For MgZn5O6 (Cm), we look for the strain along [100] under uniaxial stress that brings the volume per atom to 11.703 Å³, allowing a deviation of 0.006 Å³, and we do so by running rigid-ion Morse calculations in LAMMPS 22 Jul 2025. We should keep in mind that runs are possible only at -3, -2, -1 and 0 %.

At -2 %, the first calculation gives a value of 11.623 Å³.
To correct a value that is too low, we use the fact that stretching a crystal usually gives it more volume. It points to 0 % as the next setting, for which we find 11.700 Å³.
That falls within the tolerance, so no further runs are needed, and the search is complete after two runs.